Task: find the strain along [100] under uniaxial stress at which the mean nearest-neighbour distance of Sb2Se2O (P4/nmm) reaches 2.520 Å, within 0.001 Å. Calculations use PBE+D4 in CP2K 2026.2. The search is confined to -3, -2, -1 and 0 %, since runs are possible at these settings only.

Run 1 at 0 %: 2.536 Å.

The result so far is too high, and stretching a crystal usually moves its atoms apart. On that basis the search continues with -1 %, which returns 2.530 Å.

Fitting a straight line to the last two results puts the target near -2.7 %. A run at -3 %, the nearest available setting, yields 2.519 Å.

This agrees with the target within tolerance, which ends the search.

The table below lists all runs described above, in the order in which they were made.

```
strain (%)  mean nearest-neighbour distance (Å)
0                                         2.536
-1                                        2.530
-3                                        2.519
```